Among 15 crystals that contain oxygen, I searched for a Young's modulus of 62.99 GPa within 10.00 GPa, running PBEsol in GPAW for one candidate at a time. Each candidate already has a calculated volume per atom from earlier work. These are the values:

```
candidate                  volume per atom (Å³)
Ba4Se3O (Pm-3m)                            32.7
CaSiO3 (cubic perovskite)                   9.2
Ba2CaMoO6 (Fm-3m)                          14.6
SnSbClO2 (Cmcm)                            17.5
CdO (P4_2/mnm)                             16.8
ZnSiO3 (R-3c)                              10.6
LaCeO3 (P3m1)                              15.5
LaYAl2O6 (P4/mmm)                          10.4
VO2 (rutile)                                9.7
Ba2ZrHfO6 (P4/mmm)                         14.5
CdSnO2 (I4mm)                              17.8
Ca3ZnO4 (Pm-3m)                            12.7
TiCO4 (F-43m)                              16.3
PbTiO3 (P4mm)                              12.6
K2NbSbO6 (Fm-3m)                           12.5
```

Among crystals that contain oxygen, a larger volume per atom has mostly gone with a lower Young's modulus in earlier results, so the search uses that.

First candidate: PbTiO3, with a Young's modulus of 115.23 GPa.

Above target, so the next candidate has a larger volume per atom: LaCeO3 at 15.5 Å³. It gives 118.33 GPa.

For LaCeO3 the value moved away from the target. The tendency with volume per atom does not hold here. Since the value is too high, a larger volume per atom is needed. CdSnO2, with 17.8 Å³, gives 62.00 GPa.

That is close enough to 62.99 GPa to be within the tolerance, so this crystal is the one sought.